We want a crystal with a change in volume per atom of -0.712 %, to within 0.070 %, from a list of 11 point defects in crystals that contain palladium. The calculations, with HISS in the unnamed code, go one candidate at a time.

The starting point is the distance to the site's neighbours of each candidate, which earlier calculations have already supplied:

```json
[
  {"candidate": "CuPd2Sn", "crystal structure": "P4/mmm", "defect": "25% Pb", "mean distance to neighbours (Å)": 2.836},
  {"candidate": "PdTe2", "crystal structure": "CdI2 type", "defect": "Cu-doped, cell of 27 atoms", "mean distance to neighbours (Å)": 2.722},
  {"candidate": "In7Pd3", "crystal structure": "Im-3m", "defect": "Au-doped, cell of 40 atoms", "mean distance to neighbours (Å)": 2.859},
  {"candidate": "Ti2PdPt9", "crystal structure": "P4/mmm", "defect": "Cu-doped, cell of 24 atoms", "mean distance to neighbours (Å)": 2.704},
  {"candidate": "Pd", "crystal structure": "fcc", "defect": "12.5% Re", "mean distance to neighbours (Å)": 2.759},
  {"candidate": "PdPt2", "crystal structure": "I4/mmm", "defect": "Ga-doped, cell of 27 atoms", "mean distance to neighbours (Å)": 2.728},
  {"candidate": "AlPd", "crystal structure": "P2_13", "defect": "Pt-doped, cell of 32 atoms", "mean distance to neighbours (Å)": 2.779},
  {"candidate": "AgPd2Sn", "crystal structure": "P4/mmm", "defect": "Au-doped, cell of 32 atoms", "mean distance to neighbours (Å)": 2.862},
  {"candidate": "BaZnPdSb2", "crystal structure": "P4/nmm", "defect": "Bi-doped, cell of 30 atoms", "mean distance to neighbours (Å)": 2.839},
  {"candidate": "Au2PdSn3", "crystal structure": "R-3c", "defect": "16.7% Ga", "mean distance to neighbours (Å)": 2.689},
  {"candidate": "Ti3Pd5", "crystal structure": "P4/mmm", "defect": "Hf-doped, cell of 32 atoms", "mean distance to neighbours (Å)": 2.953}
]
```

For point defects in crystals that contain palladium, earlier results suggest a useful rule: where the distance to the site's neighbours is larger, the change in volume per atom is mostly larger too. This helps decide which candidate to try. For Bi-doped BaZnPdSb2, tried first, the change in volume per atom is 0.669 %. The last result lies above the target, which calls for a smaller distance to the site's neighbours. The candidate Ga-doped PdPt2, at 2.728 Å, yields -0.327 %. Too high, so we move to a smaller distance to the site's neighbours. The choice is Cu-doped Ti2PdPt9, whose distance to the site's neighbours is 2.704 Å, and its result is -0.672 %. The target of -0.712 % has now been reached closely enough, and this crystal ends the search after three runs.